The question is which of 15 crystals of space group P4/mmm that contain aluminium has a net spin moment per atom of 0.22 μB, to within 0.03 μB. The net spin moment per atom is calculated for one candidate at a time with GPAW 26.7.0 at the PBEsol level.

From earlier work, the density of states near the Fermi level is available for each of the candidates, and is collected in the following table.

```
candidate  DOS within 0.2 eV of the Fermi level (states/eV per atom)
Al5CoW2                                                          0.4
LaMnAl2                                                          0.9
LuTiAl2O6                                                        0.3
MnAl2Cu                                                          0.5
Ti2Al5Co                                                         0.6
Al2CoIr                                                          0.3
ZrVAl6                                                           0.6
Mn2Al3Co                                                         0.5
AlFe3Co2                                                         0.8
Al5NiW2                                                          0.6
Mn4Al5Co                                                         0.5
La2AlNiO6                                                        0.1
Al3Co2Ir                                                         0.4
YTiAl2O6                                                         0.3
MnAl3N                                                           0.5
```

Among crystals of space group P4/mmm that contain aluminium, a higher density of states near the Fermi level has generally gone together with a larger net spin moment per atom in earlier results. The search makes use of this. First in line is Mn4Al5Co, with a calculated net spin moment per atom of 0.88 μB. To lower the result, a candidate with a lower density of states near the Fermi level is needed, and LuTiAl2O6 (0.3 states/eV per atom) is calculated next, giving 0.10 μB. The value lies below the target, and Al5CoW2, whose density of states near the Fermi level of 0.4 states/eV per atom is higher, is tried next. The result is 0.20 μB. The result agrees with the target of 0.22 μB to within the tolerance, so this crystal is the one required.